Finding the biaxial strain in the (001) plane that gives Al3In2As4P (Imm2) its wanted band gap

Which biaxial strain in the (001) plane gives Al3In2As4P (Imm2) a band gap of 0.928 eV, within 0.004 eV, is the question here, and calculations with PBEsol in Quantum ESPRESSO 7.5 settle it. Only the settings 0, +1, +2 and +3 % enter the calculations, so the answer must come from among them.

Starting at 0 %, we find 0.980 eV. With the first run at the edge of the range and its value too high, every remaining candidate lies on one side. The search turns to +2 % and obtains 0.928 eV. With this result inside the tolerance, the search concludes.